### Finding the biaxial strain in the (100) plane that gives SiGeN2O (Cm) a desired volume per atom

At which biaxial strain in the (100) plane does the volume per atom of SiGeN2O (Cm) come to 12.15 Å³, within 0.03 Å³? We settle this by calculations with PET-MAD-S 1.6+D3(BJ) in UPET. Calculations are available only at the following settings: -2.4, -1.6, -0.8 and 0 %.

Starting at -0.8 %, the result is 12.42 Å³.

The value so far is too high. Since stretching a crystal usually gives it more volume, the next setting to try is -1.6 %, which gives 12.26 Å³.

The last two runs, joined by a straight line, suggest about -2.15 %. We therefore try -2.4 %, the nearest available setting, which gives 12.09 Å³.

The search ends without a match. The target of 12.15 Å³ lies between the results for -2.4 % and -1.6 %, two neighbouring settings, yet neither is close enough. Of the two, -2.4 % comes nearest, with 12.09 Å³. Interpolating linearly between them places the target at roughly -2.12 %.